Which of 13 crystals with the hcp structure has a minimum optical phonon frequency of 157 cm⁻¹, within 5 cm⁻¹? The minimum optical phonon frequency is calculated for one candidate at a time, with CHGNet 0.3.0 in the chgnet package. Each candidate has a known volume per atom. These values come from earlier calculations and are listed below.

| candidate | volume per atom (Å³) |
|---|---|
| Hf | 22.375 |
| Be | 8.087 |
| Lu | 29.853 |
| Sr | 54.842 |
| Ru | 13.961 |
| La | 37.725 |
| Co | 10.896 |
| Zr | 23.453 |
| Mg | 22.846 |
| Pd | 15.405 |
| Ni | 10.736 |
| Cu | 11.810 |
| Y | 32.911 |

Among crystals with the hcp structure, a larger volume per atom mostly goes with a lower minimum optical phonon frequency. Earlier results show this. We use it to pick the next candidate.

Candidate one is Co. Its calculated minimum optical phonon frequency is 101 cm⁻¹. Too low. We move to a smaller volume per atom and pick Be (8.087 Å³). The result is 225 cm⁻¹. The linear estimate is a volume per atom of about 9.627 Å³. Nearest among the rest is Ni, with 10.736 Å³. Its result is 157 cm⁻¹. Close enough. This is the crystal with a result near 157 cm⁻¹, and no more candidates are needed.